A wanted volume per atom for AlGa3In2N6 (Cm): finding the right biaxial strain in the (001) plane

Here it is shown how the biaxial strain in the (001) plane can be found at which the volume per atom of AlGa3In2N6 (Cm) equals 12.66 Å³ to within 0.05 Å³. Each run is a calculation with SevenNet-l3i5 in SevenNet. Runs are restricted to a fixed set of settings, namely -3, -1.5, 0, +1.5 and +3 %.

At 0 %, the first run gives 12.91 Å³. The result obtained so far is too high. This can be corrected by using the fact that stretching a crystal usually gives it more volume. On that basis -3 % is chosen, giving 12.45 Å³. A linear estimate from the last two runs puts the target at about -1.6 %. Since the nearest setting that can be used is -1.5 %, the next run is made there. It gives 12.69 Å³. The required accuracy has been reached, and the search is finished with three runs.